We determine the biaxial strain in the (0001) plane at which Ti2CrMo5N8 (P3m1) has a volume per atom of 9.90 Å³. The tolerance is 0.02 Å³. Calculations use PET-OMat-S as implemented in UPET 0.3.1. Calculations are available only at 0, +1, +2 and +3 %.

At 0 %, the first calculation yields 9.77 Å³. The result to date is too low. The next step follows from the fact that stretching a crystal usually gives it more volume. Setting +1 % gives 9.91 Å³. The target, 9.90 Å³, is thus met within the tolerance. In total the search took two runs. The exact value 9.90 Å³ corresponds to roughly +0.93 %, by interpolation between the runs.